Search among crystals of space group I2_12_12_1 for a given bulk modulus

Which of the 11 crystals of space group I2_12_12_1 reaches a bulk modulus of 74 GPa, within 6 GPa? To answer this, SevenNet-l3i5 calculations in SevenNet are run for one candidate at a time. Earlier calculations give the volume per atom of each candidate, as listed below.

```
candidate   volume per atom (Å³)
GaInAsN                   19.045
ZnGeSbP                   24.493
ZnSnAsP                   24.743
SiTeS                     29.445
CdSiSbAs                  27.965
AlGaAsP                   22.112
SbNO                      20.460
ZnSiSbP                   23.209
V2CoNiSiGe                13.870
LiInSeS                   25.236
SiGeSnN4                  12.194
```

Among crystals of space group I2_12_12_1, a larger volume per atom has mostly gone with a lower bulk modulus in earlier results. The choice of candidates follows this trend. The search opens with LiInSeS, which gives 32 GPa. Since the result is below the target, the next candidate has a smaller volume per atom. The choice is AlGaAsP (22.112 Å³), which gives 73 GPa. Its value matches the target of 74 GPa within the tolerance, so the search ends here.